Sought here is the pressure at which MgHgS2 (P-4m2) attains a volume per atom of 23.63 Å³, within 0.10 Å³, as calculated with PET-OMat-S in UPET 0.3.1. Runs are restricted to 0, 1, 2 and 4 GPa, and no intermediate settings can be computed.

The first run, at 4 GPa, gives 23.32 Å³.
Because pressure lowers the volume per atom, a value that is too low calls for a move toward 1 GPa. The run there gives 24.46 Å³.
With the target bracketed by 1 GPa and 4 GPa, the run at 2 GPa follows, giving 24.05 Å³.
Here no available setting meets the tolerance. The target of 23.63 Å³ falls between the results for the adjacent settings 2 GPa and 4 GPa. The closest result is 23.32 Å³, from 4 GPa. On a straight line between the two, the target would lie at about 3.2 GPa.

In the table that follows, each run is given in the order in which it was performed.

```
pressure (GPa)  volume per atom (Å³)
4                              23.32
1                              24.46
2                              24.05
```